Which of 14 crystals of space group I4/mmm has a density of 22.03 g/cm³, within 0.50 g/cm³? To answer this, HISS calculations are run in the unnamed plane-wave code on one candidate after another.

For all candidates the mean atomic mass is available in advance, as shown below.

```
candidate    mean atomic mass (u)
Zr3In                          97
Nb2V                           79
AgAu3                         175
Ir                            192
ZrPt8                         184
VW2                           140
MoSi2                          51
Hf6Ta                         179
WSi2                           80
V2W                            95
Sc2Ga4FeGe2                    63
Ba2GeO4                        59
WGe2                          110
Sr2SiO4                        38
```

For crystals of space group I4/mmm, it is known from earlier results that the mean atomic mass and the density mostly rise together: those with a higher mean atomic mass tend to have a higher density. This served as a guide in choosing. Starting with Ba2GeO4, the calculated density is 6.71 g/cm³. The value falls short of the target, and the search therefore moves to a higher mean atomic mass. For Ir, with a mean atomic mass of 192 u, the result is 22.33 g/cm³. With this result the search is complete: this crystal is the one that was looked for, and it took two runs to find it.